Here the pressure is varied until the basal-plane phonon-limited electron mobility at 300 K of InN (wurtzite) comes to 5173 cm²/(V s), allowing 50 cm²/(V s) either way. Each run is a PBEsol calculation in Quantum ESPRESSO 7.5. The mobility also draws on other calculations: HSE06 bands from VASP, and GGA electron–phonon couplings from Quantum ESPRESSO. Only the following settings can be run: 0, 1.5, 3 and 4.5 GPa.

I started at 1.5 GPa, which gives 4811 cm²/(V s).

This is too low. One run does not show which direction to move in, so the second run is at 0 GPa, giving 5189 cm²/(V s).

This result is close enough to 5173 cm²/(V s), and the search ends after two runs.

Between the runs, an interpolation gives about 0.06 GPa as the setting for exactly 5173 cm²/(V s).